Tuning the in-plane stress of SrSnO3 (I4/mcm) through the biaxial strain in the (001) plane

Which biaxial strain in the (001) plane brings the in-plane stress of SrSnO3 (I4/mcm) to 8.15 GPa, within 0.90 GPa? r2SCAN calculations in VASP give the answer. Calculations can be done at -3, -1.5, +1.5 and +3 % and at no other settings.

At +1.5 %, the first run gives 4.17 GPa. The value so far is too low. Since more stretching needs more tensile stress, the next run uses +3 %, which gives 7.89 GPa. This meets the target of 8.15 GPa within tolerance, and no further runs are needed.